Which of 11 films that contain selenium has an ionisation energy of 4.810 eV, within 0.070 eV? To answer this, candidates are calculated one after another with r2SCAN in VASP 6.6.1. The table below lists the band gap of every candidate, taken from earlier calculations.

```
candidate	crystal structure	film	band gap (eV)
Sn3TeSeS(11-20)	P3m1	4.2 Å	1.34
In2CuAsSe2(100)	I-4m2	8.4 Å	0.33
MgSe(11-20)	wurtzite	10.5 Å	3.50
ZrSe2(100)	Pca2_1	13.3 Å	1.12
HfSe2(001)	P2_1/c	6.6 Å	1.72
Mg2Hg2SeS3(11-20)	R3m	8.4 Å	2.01
MnSeO3(100)	Pnma	12.0 Å	1.97
Pb3Se2S(11-20)	P-3m1	8.5 Å	1.46
Hg3TeSe2(110)	–	7 Å, Se at the surface	0.66
Cu2SiSe3(010)	Cc	17.4 Å	0.53
HgSe(11-20)	wurtzite	8.9 Å	1.08
```

Among films that contain selenium, a larger band gap has mostly come with a higher ionisation energy in earlier results. The search used this to decide which candidate to try. The first candidate is HfSe2(001), and its ionisation energy comes out as 6.435 eV. The value lies above the target. The next candidate, In2CuAsSe2(100), has a smaller band gap of 0.33 eV and gives 4.767 eV. The calculation for In2CuAsSe2(100) gives 4.767 eV, which meets the target of 4.810 eV. In total, two runs were needed.